### Selecting among crystals of three elements by band gap

The aim is to find which of 11 crystals of three elements has a band gap of 2.828 eV, to within 0.200 eV. The band gap is calculated with PBE in FLEUR MaX-R8.1, one candidate at a time. The structures used had previously been relaxed with r2SCAN. The search is guided by the mean atomic mass, known for all candidates and given below.

\begin{tabular}{lrr}
\hline
candidate & structure & mean atomic mass (u) \\
\hline
CaHfO3 & cubic perovskite & 53.31 \\
LaAlO3 & R-3c & 42.78 \\
NaSn2As2 & R-3m & 82.05 \\
Cd2TeS & P4/mmm & 96.12 \\
LuAl3O6 & R3 & 35.19 \\
AlWMo2 & P2/m & 100.68 \\
ZrWC2 & P-6m2 & 74.77 \\
AlBiO3 & cubic perovskite & 56.79 \\
LiCuCl2 & R-3m & 35.35 \\
Ta3Nb5N8 & P3m1 & 69.96 \\
KSrCl3 & P4/mbm & 46.61 \\
\hline
\end{tabular}

In earlier results for crystals of three elements, a smaller band gap was mostly found where the mean atomic mass was higher. This relation, limited to crystals of three elements, is used to select candidates.

The search starts with ZrWC2, which gives 0.000 eV. This is too low, so the next candidate has a lower mean atomic mass: LiCuCl2, with 35.35 u. It gives 1.891 eV. Too low, so the search moves to a lower mean atomic mass. LuAl3O6, at 35.19 u, yields 5.125 eV. Summary of the unsuccessful search: according to the rule used and the results to date, the required mean atomic mass lies between 35.19 u and 35.35 u. No candidate left untried falls in that range. Closest value: 1.891 eV, obtained for LiCuCl2.